The question was which of 14 crystals that contain lithium has a formation energy of -0.977 eV/atom, within 0.070 eV/atom. The formation energy had to be calculated with LDA in GPAW for one candidate at a time. The known values of mean atomic mass for the candidates are these:

```
candidate,structure,mean atomic mass (u)
NaLiSe,P4/nmm,36.30
Li2AuBi,Heusler,104.96
Li2ZnSnS4,I-42m,40.78
BaLiSb,P6_3/mmc,88.68
LiBi,P4/mmm,107.96
LiIn2AgTe4,I-4,106.86
Li5Sn2,R-3m,38.87
K2Li2SeS,Imma,33.85
Li4SiGeO6,Cm,18.71
Li2BiCl5,I4/m,50.01
LiAlPbAs2,Pmmm,78.19
NaLi5Cl6,C2/m,22.53
NaSrLiGeS4,I-4,39.80
LiAgAuSn,F-43m,107.62
```

For crystals that contain lithium, earlier results indicate that the formation energy is mostly higher where the mean atomic mass is higher. The choice of candidates followed this. The search began with NaLiSe, which gave -1.203 eV/atom. This value is too low. A higher mean atomic mass was called for, so I chose Li2BiCl5, at 50.01 u, which gave -1.527 eV/atom. This went against the rule of thumb: with Li2BiCl5, the value moved further from the target. Evidently the mean atomic mass is not the only factor, and I continued. To bring the value up, the next crystal needed a higher mean atomic mass. I took BaLiSb, with 88.68 u, and the result was -0.990 eV/atom. That result identifies the crystal I was looking for, and no further candidates were examined.